Target: a formation energy of -3.11 eV/atom, within 0.10 eV/atom, among 12 crystals of four elements. Each candidate is calculated in turn with PBEsol in SIESTA.

Listed below is the mean atomic mass of each candidate, known beforehand.

| candidate | mean atomic mass (u) |
|---|---|
| ZrPtSiGe (Pm) | 97 |
| YScIn2N4 (I-4m2) | 52 |
| ZrHf2VO8 (C2/m) | 52 |
| ScTiAl2O6 (R3) | 24 |
| AlInAsP3 (P3m1) | 52 |
| Li2AlGaO4 (C222_1) | 22 |
| TiCr2MoN4 (Pmm2) | 38 |
| GaCd2AgS4 (Pmn2_1) | 66 |
| HfTiZnPd (P4mm) | 100 |
| SrCaCo8Sn4 (I422) | 77 |
| ZnCdHg2Te4 (Pmm2) | 136 |
| Ga3SbAsN (P3m1) | 70 |

Previous results for crystals of four elements indicate that a higher mean atomic mass mostly comes with a higher formation energy. Candidates were chosen with this in mind.

The search starts with ZrPtSiGe, for which a formation energy of -0.60 eV/atom is obtained. Since the last value exceeds the target, a candidate with a lower mean atomic mass is chosen. ScTiAl2O6 (24 u) gives -3.17 eV/atom. The crystal sought has been found.